This section looks for the biaxial strain in the (110) plane at which the density of TaW3 (Pm-3n) comes to 19.02 g/cm³ (to within 0.03 g/cm³). The calculations use LDA in SIESTA. Runs are possible at -2, -1, 0, +1 and +2 % and at no other settings.

The search starts at 0 %. The result there is 18.84 g/cm³.

The value so far is too low. Since stretching a crystal usually lowers its density, the next setting to try is −1 %, which gives 19.01 g/cm³.

That is close enough to the target to count, and the search ends here.